**Finding the pressure at which AgCl (rock salt) reaches a target refractive index**

Here the pressure is varied until the calculated refractive index of AgCl (rock salt) lies within 0.004 of 2.323. All runs use PBE in Quantum ESPRESSO 7.5. The available settings are 0, 2, 4, 6 and 8 GPa, and runs at any other setting are not possible.

The first run, at 2 GPa, gives 2.265. As the result is too low and the direction of change is not yet known, the workflow tries 6 GPa next and obtains 2.315.

The value approached the target but did not reach it, so the next run is made further along, at 8 GPa, giving 2.336. The search ends without a setting that satisfies the tolerance. Its best result comes from 6 GPa, at 2.315. Since the target of 2.323 falls between the values for the adjacent settings 6 GPa and 8 GPa, a linear estimate between them puts the matching setting near 6.8 GPa.